**Picking out a crystal with the right density from crystals that contain cobalt**

Here we search among 11 crystals that contain cobalt for a density of 13.7 g/cm³. A result within 0.2 g/cm³ counts as a match. We calculate the candidates one after another with EAM in LAMMPS. The following table gives the mean atomic mass of each candidate. These values are known before the search begins.

```
candidate,structure,mean atomic mass (u)
Fe5Co6NiPt2,P4mm,77
Co3Ni3Cu2,Pmm2,60
CoCu,R-3m,61
FeCoPd2,Heusler,82
Fe4Co,Fmmm,56
Fe2Co3Pt,P-3m1,81
Fe3CoPt2,P3m1,103
Co2NiAg,P3m1,71
Co3Ni2Pd5,Cmmm,83
Ta2Co,antifluorite,140
FeCo2Ni4Pt,P-4m2,75
```

Earlier results for crystals that contain cobalt show that those with a higher mean atomic mass mostly have a higher density as well. We can use this to guide our choice among the candidates.

We start with Fe4Co, whose density comes out as 8.1 g/cm³. Too low. So the next pick has a higher mean atomic mass. Ta2Co, with 140 u, gives 13.7 g/cm³. This matches the target of 13.7 g/cm³, so this crystal is the one we were looking for. The search took two runs.